The aim is to find the pressure at which PdPtSi2 (Pmn2_1) has a lattice parameter a of 3.46 Å, to within 0.01 Å. The runs use r2SCAN in VASP. The settings available for the runs are 0, 3, 6 and 12 GPa, and no others.

Run one is at 0 GPa. It gives 3.54 Å. So far the result is too high. We know that pressure usually shortens the lattice parameters, so the next run uses 6 GPa. It gives 3.50 Å. The linear estimate from the last two runs puts the target near 12.0 GPa. We run at 12 GPa, the closest setting available, and get 3.46 Å. This meets the target of 3.46 Å within the tolerance. The search is complete.